Selecting among crystals that contain titanium by formation energy

Here the aim is to find, among 17 crystals that contain titanium, one with a formation energy of −0.86 eV/atom, within 0.10 eV/atom. The calculations use r2SCAN in GPAW 26.7.0 and cover one candidate at a time. For each candidate, the volume per atom is already known from earlier calculations. The following table gives these values.

```
candidate   structure  volume per atom (Å³)
ZrHf2TiO8        Pmmm                  12.1
TiAlAu       P6_3/mmc                  16.3
Hf2TiIrSi4         Pm                  15.7
TiVW2O8          Cmm2                  10.6
Hf3Ti3C4         P3m1                  13.9
ZrTi3Si8         Amm2                  14.9
Ti3TaSi3Ge         Pm                  15.1
SrTiO3         I4/mcm                  12.0
TiTaSiGe         Pmmm                  15.7
Ti3Ag           Pm-3n                  16.7
Ti2N           rutile                  12.3
Hf2TiGeO8          P2                  12.5
Ti3TaNbRu5         Pm                  15.0
TiMo7            P2/m                  15.7
ZrTiWSi6           P2                  14.6
HfTiN            Cmmm                  13.9
Hf2TiO6         P-3m1                  10.3
```

Earlier work on crystals that contain titanium gives a rule. A larger volume per atom mostly means a higher formation energy. The search follows this rule.

The search starts with SrTiO3. It gives −3.44 eV/atom.

The value is too low. So the search moves to a larger volume per atom. The next candidate is Hf2TiIrSi4 (15.7 Å³), which gives −0.60 eV/atom.

The result is too high. The next candidate is Ti3TaSi3Ge, with a smaller volume per atom of 15.1 Å³. It gives −0.67 eV/atom.

Since this is too high, ZrTi3Si8 is chosen next. Its volume per atom, 14.9 Å³, is smaller. It gives −0.56 eV/atom.

This is further from the target than before, although the rule of thumb said otherwise. The case of ZrTi3Si8 shows that the volume per atom is not all that counts. The search goes on. To bring the value down, ZrTiWSi6 is calculated (volume per atom 14.6 Å³, smaller): −0.42 eV/atom.

The result for ZrTiWSi6 moved away from the target. This goes against the rule of thumb. So the volume per atom is not all that counts. The search goes on. Because the value exceeds the target, Hf3Ti3C4 is tried next, since its volume per atom of 13.9 Å³ is smaller. It returns −0.82 eV/atom.

So this crystal meets the target of −0.86 eV/atom. The search stops.